### Looking through crystals that contain mercury for a given longitudinal speed of sound

The goal is a longitudinal speed of sound of 4.73 km/s, with a tolerance of 0.07 km/s, among 14 crystals that contain mercury. We work through them one by one with Stillinger-Weber calculations in LAMMPS.

The table below lists the mean nearest-neighbour distance for every candidate, taken from earlier calculations.

| candidate | mean nearest-neighbour distance (Å) |
|---|---|
| Hg4SeS3 (Pmm2) | 2.5484 |
| Hg2SeS (P3m1) | 2.5607 |
| Zn5HgSe3S3 (P3m1) | 2.4085 |
| Hg4TeS3 (P3m1) | 2.5635 |
| ZnCd9Hg2S12 (Cm) | 2.4886 |
| CdHgTeS (P3m1) | 2.6015 |
| ZnCd2Hg2S5 (Cm) | 2.4573 |
| ZnHg2Te2S (Imm2) | 2.5976 |
| Zn2CdHg5Se4S4 (Amm2) | 2.4827 |
| Cd4HgTe5 (R3m) | 2.8025 |
| ZnHg3Te2Se2 (Pm) | 2.6168 |
| ZnHg2TeS2 (Imm2) | 2.4739 |
| Zn3HgSeS3 (R3m) | 2.3968 |
| Zn5HgS6 (Pm) | 2.3555 |

Earlier results for crystals that contain mercury show that those with a larger mean nearest-neighbour distance mostly have a lower longitudinal speed of sound. That gives us a way to choose the next candidate. For the first run we take Zn5HgS6 and get 4.94 km/s. The result is above the target, so we pick a crystal with a larger mean nearest-neighbour distance, namely Zn3HgSeS3 at 2.3968 Å, and get 4.90 km/s. The linear estimate says a mean nearest-neighbour distance of about 2.5723 Å. The best match left is Hg4TeS3, with 2.5635 Å, and it comes out at 3.28 km/s. A linear estimate from the last two results points to a mean nearest-neighbour distance of roughly 2.4143 Å. So we take Zn5HgSe3S3, whose mean nearest-neighbour distance is 2.4085 Å, and get 4.68 km/s. Since the result is within the tolerance of the target value, this is the crystal we wanted.